# Finding the strain along [1-100] under uniaxial stress that gives GeSnSe3S (P3m1) a chosen volume per atom

For GeSnSe3S (P3m1), the volume per atom depends on strain along [1-100] under uniaxial stress. Which value gives 23.68 Å³, within 0.01 Å³? PET-MAD-S 1.6+D3(BJ) calculations in UPET decide. Each run must use one of the listed settings. These are -1, 0, +1 and +2 %.

First try: −1 %. This gives 23.61 Å³. We know that stretching a crystal usually gives it more volume. The current value is too low. This points to +1 % as the next setting. The result is 23.78 Å³. Draw a straight line through the last two results. It hits the target at about −0.2 %. We run the nearest setting, 0 %, and get 23.68 Å³. Close enough. The target of 23.68 Å³ is reached, and the search ends after three runs.